The task is to find, among 10 point defects in crystals that contain cadmium, one with a change in volume per atom of 1.203 %, give or take 0.100 %. Candidates are calculated one by one with HSE06 in the unnamed plane-wave code. The distance to the site's neighbours of every candidate is known from earlier calculations and is listed here.

```
candidate    crystal structure                      defect  mean distance to neighbours (Å)
CdS                   wurtzite  Sn-doped, cell of 48 atoms                             2.76
CdAg2SnSeS3                 Cm  Zn-doped, cell of 32 atoms                             2.42
Cd5S4O                   I-4m2  Te-doped, cell of 30 atoms                             2.76
CdSnP2                   I-42d  Ga-doped, cell of 40 atoms                             2.39
Cd2Sn2Sb3P                  C2                      25% Bi                             2.99
CdCu2GeS4               Pmn2_1  Ga-doped, cell of 32 atoms                             2.35
Zn3Cd2Se4S                 R3m  Mg-doped, cell of 40 atoms                             2.49
Cd2SnO4                   Pbam  Ga-doped, cell of 28 atoms                             2.16
Zn4CdTe4Se                Imm2  Sb-doped, cell of 50 atoms                             2.97
InCdAgSe3                   Cm  Al-doped, cell of 36 atoms                             2.44
```

The choice is guided by what earlier results show for point defects in crystals that contain cadmium: those with a larger distance to the site's neighbours mostly also have a larger change in volume per atom.

First up is Ga-doped CdCu2GeS4: its change in volume per atom comes out at -0.618 %.

Since the value is below the target, a crystal with a larger distance to the site's neighbours comes next. Sn-doped CdS, whose distance to the site's neighbours is 2.76 Å, yields 1.228 %.

That settles it: this is the crystal that meets the target of 1.203 %.